Which biaxial strain in the (001) plane gives Ba2LaCu3O7 (Pmmm) the wanted mean nearest-neighbour distance

The task is to find the biaxial strain in the (001) plane that brings the mean nearest-neighbour distance of Ba2LaCu3O7 (Pmmm) to 2.133 Å within 0.003 Å. I use PBEsol in VASP 6.6.1 for each run. The settings available to me are 0, +1, +2 and +3 %, and nothing in between.

Starting at 0 %, I get 2.100 Å. With the value too low, I use the fact that stretching a crystal usually moves its atoms apart and pick +1 % next. This gives 2.113 Å. From the last two points, a straight line gives roughly +2.5 %. The closest setting I can use is +3 %, and it gives 2.141 Å. I draw a straight line through the last two results. It meets the target near +2.4 %, so I run at +2 %, the closest setting, and get 2.127 Å. Between the neighbouring settings +2 % and +3 % the result passes the target of 2.133 Å, but neither comes close enough. The nearest is +2 % at 2.127 Å. Interpolating linearly, I estimate the target would be reached at about +2.4 %.